# ZnSiN2 (P3m1): finding the thickness of a film with (11-20) faces that gives the wanted ionisation energy

To find the thickness of a film with (11-20) faces at which the ionisation energy of ZnSiN2 (P3m1) comes to 6.17 eV, give or take 0.02 eV, I did a series of HSE06@PBE runs in GPAW. Before these calculations, the structures had been relaxed with PBE. Runs are possible at 4.6, 6.2, 7.7 and 9.2 Å and at no other settings.

First run: 7.7 Å, result 6.22 eV. The value is above the target. To see which direction lowers it, I ran 9.2 Å next and got 6.16 eV. This meets the target of 6.17 eV within the tolerance, and I stopped after two runs.